We now seek, among 9 phosphorus-doped crystals, a crystal with a change in volume per atom of -0.87 %, allowing 0.20 %. The change in volume per atom is obtained with MACE-MPA-0+D3(BJ) in MACE for one candidate after another.

The following table gives, for each candidate, the distance to the site's neighbours obtained in earlier calculations.

```json
[
  {"candidate": "Cu2ZnSnS4", "crystal structure": "I-4", "defect": "P-doped, cell of 32 atoms", "mean distance to neighbours (Å)": 2.41},
  {"candidate": "AlSe", "crystal structure": "P-6m2", "defect": "P-doped, cell of 32 atoms", "mean distance to neighbours (Å)": 2.31},
  {"candidate": "Mg2Si", "crystal structure": "antifluorite", "defect": "P-doped, cell of 24 atoms", "mean distance to neighbours (Å)": 2.72},
  {"candidate": "As2Te3", "crystal structure": "C2/m", "defect": "P-doped, cell of 30 atoms", "mean distance to neighbours (Å)": 2.81},
  {"candidate": "Sr3Al2O6", "crystal structure": "I4/mmm", "defect": "P-doped, cell of 44 atoms", "mean distance to neighbours (Å)": 2.23},
  {"candidate": "ZrTiSeS3", "crystal structure": "P3m1", "defect": "P-doped, cell of 24 atoms", "mean distance to neighbours (Å)": 2.40},
  {"candidate": "GaInN2", "crystal structure": "P3m1", "defect": "P-doped, cell of 36 atoms", "mean distance to neighbours (Å)": 2.35},
  {"candidate": "MnCdTe2", "crystal structure": "Cm", "defect": "P-doped, cell of 32 atoms", "mean distance to neighbours (Å)": 2.43},
  {"candidate": "HfSnS4", "crystal structure": "P3m1", "defect": "P-doped, cell of 24 atoms", "mean distance to neighbours (Å)": 2.52}
]
```

The choice is guided by what earlier results show for phosphorus-doped crystals: a larger distance to the site's neighbours usually comes with a smaller change in volume per atom.

The first candidate is P-doped As2Te3, whose change in volume per atom comes out as -2.08 %. Too low. Following the rule of thumb, we choose P-doped Mg2Si, whose distance to the site's neighbours of 2.72 Å is smaller, and find -1.27 %. Since the value is too low, the next candidate is P-doped HfSnS4, with a smaller distance to the site's neighbours of 2.52 Å. Its result is 0.12 %. The search therefore finishes without finding the crystal it was meant to find. From the values obtained and the rule behind the choice of candidates, one expects that crystal to have a distance to the site's neighbours in the range from 2.52 Å to 2.72 Å. The candidates still untried all lie outside this range. The closest value seen so far is -1.27 %, obtained for P-doped Mg2Si.